This entry seeks the pressure at which AlB3N4 (Amm2) has a volume per atom of 9.955 Å³. A deviation of 0.020 Å³ is accepted. The runs use rVV10 in VASP. Runs are available only at the following settings: 0, 0.5, 1, 1.5 and 2 GPa.

Starting at 0 GPa gives a value of 10.234 Å³.

The result up to now is too high. The relevant fact is that pressure lowers the volume per atom. This points toward 1 GPa. At 1 GPa the value is 9.967 Å³. The tolerance is met. The search is complete after two runs.